## Finding the strain along [001] under uniaxial stress that gives Ga2B3P5 (Imm2) a chosen transverse strain

At which strain along [001] under uniaxial stress does the transverse strain of Ga2B3P5 (Imm2) reach 0.492 %, within 0.070 %? We answer this with PBEsol calculations in ABINIT. The calculations cover only the settings -2.4, -1.2, +1.2 and +2.4 %.

The search opens with a run at -2.4 %. It yields 0.639 %. The value so far is too high. Since a crystal that is stretched in one direction usually shrinks across it, the next run moves to +1.2 %, which gives -0.292 %.

The runs at -2.4 % and +1.2 % lie on either side of the target, so -1.2 %, between them, comes next. It returns 0.310 %. Both -2.4 % and -1.2 %, two adjacent settings, miss the tolerance, although their results enclose the target 0.492 %. The best available choice is -2.4 %, with 0.639 %. Linear interpolation between the two results gives about -1.9 % as the point where the target lies.

For reference, the next table gathers all of these runs in the sequence in which they were performed.

| strain (%) | transverse strain (%) |
|---|---|
| -2.4 | 0.639 |
| 1.2 | -0.292 |
| -1.2 | 0.310 |